**The lattice parameter a of WMoTe2Se2 (P3m1) as a function of pressure: search for the target value**

For WMoTe2Se2 (P3m1), the pressure giving a lattice parameter a of 3.336 Å within 0.003 Å is located with PET-OMat-S+D3(BJ) calculations in UPET. The settings available for runs are limited to 0, 1.5, 3 and 4.5 GPa.

At 0 GPa, a value of 3.392 Å is obtained. It is known that pressure usually shortens the lattice parameters. With the current value too high, 1.5 GPa was therefore chosen next, and 3.372 Å was obtained. The linear estimate based on the last two runs is 4.2 GPa. Taking the nearest available setting, 4.5 GPa, yields 3.338 Å. Since the target is reached within the tolerance, the search is complete.